To find which of 16 crystals of space group P4/mmm comes within 0.03 Å of a mean nearest-neighbour distance of 2.46 Å, I ran SevenNet-l3i5 in SevenNet for one candidate at a time. The candidates and their known mean atomic masses are as follows.

| candidate | mean atomic mass (u) |
|---|---|
| NaLaSn2O6 | 49.5 |
| LaAlGa2S6 | 49.8 |
| TaNb4Mo5 | 103.2 |
| GaPb2SbO6 | 70.2 |
| Ti2Al8NiCu | 36.2 |
| Fe6CoPt | 73.6 |
| Ba2NbAlO6 | 49.1 |
| FeCoNi6 | 58.4 |
| Ba3HfNb2O9 | 61.4 |
| LaLu2YO6 | 67.4 |
| Ba2NbBiO6 | 67.3 |
| Sr2TaAlO6 | 47.9 |
| Zr3HfO8 | 48.3 |
| Ba2TaCoO6 | 61.1 |
| TaCo2Rh | 100.4 |
| FePt3 | 160.3 |

Earlier results for crystals of space group P4/mmm show that those with a higher mean atomic mass mostly have a larger mean nearest-neighbour distance. I used this to choose the candidates. The first candidate is GaPb2SbO6, with a mean nearest-neighbour distance of 2.13 Å. The result is below the target, so I took TaCo2Rh, with a higher mean atomic mass of 100.4 u. It gives 2.62 Å. Since the value is too high, the next choice is Fe6CoPt, whose mean atomic mass is lower at 73.6 u. The result is 2.49 Å. This crystal is the one being sought, so the search ends after three runs.